We ask what biaxial strain in its plane brings the electron affinity of Ge2Bi3SbTe8 (single layer) to 4.64 eV, allowing a deviation of 0.04 eV. The answer is sought through calculations with PBEsol in GPAW 26.7.0. At our disposal are runs at the settings -3, -1.5, 0, +1.5 and +3 % and at no others, and it is within this set that the answer has to be found.

A first calculation at 0 % yields 4.23 eV. This is too low, and since a single run does not show which way to go, a second run is made at +1.5 %. It gives 4.45 eV. On a linear estimate based on the last two runs the target lies at roughly +2.8 %. Of the settings available, +3 % comes closest, and there the result is 4.65 eV. This meets the target 4.64 eV within the tolerance, which concludes the search after three runs.

Taken together, the runs form the sequence set out in the following table.

| strain (%) | electron affinity (eV) |
|---|---|
| 0 | 4.23 |
| 1.5 | 4.45 |
| 3 | 4.65 |